**Finding the right maximum zone-centre phonon frequency without LO shift among crystals that contain cadmium**

Goal: find which of 13 crystals that contain cadmium has a maximum zone-centre phonon frequency without LO shift of 500 cm⁻¹, within 10 cm⁻¹. We calculate the maximum zone-centre phonon frequency without LO shift one candidate at a time with r2SCAN in the unnamed code. From earlier calculations we already know the mean nearest-neighbour distance for every candidate. Here they are:

| candidate | structure | mean nearest-neighbour distance (Å) |
|---|---|---|
| ZnCd2Ag | Heusler | 2.87 |
| BeCdSi2As4 | I-4 | 2.36 |
| Cd2HgSe3 | P3m1 | 2.66 |
| Cd2Bi | P6/mmm | 3.05 |
| CdAgAuSiS4 | I-4 | 2.29 |
| Ca2CdSe2F2 | P-4m2 | 2.48 |
| MgCd2HgS4 | I-42m | 2.49 |
| CdSnTeSe | P3m1 | 2.79 |
| Zn2Cd2Te3Se | C2 | 2.59 |
| MgCdSi2P4 | I-4 | 2.33 |
| MgCd3S4 | I-42m | 2.49 |
| ZnCdHgTe3 | P3m1 | 2.74 |
| Zn3CdO4 | P3m1 | 1.99 |

The choice is guided by earlier results for crystals that contain cadmium, where a larger mean nearest-neighbour distance mostly came with a lower maximum zone-centre phonon frequency without LO shift. Starting with MgCdSi2P4: 479 cm⁻¹. Below target. Next is CdAgAuSiS4, with a smaller mean nearest-neighbour distance (2.29 Å). Result: 494 cm⁻¹. So this crystal is the one the search was after. Done after two runs.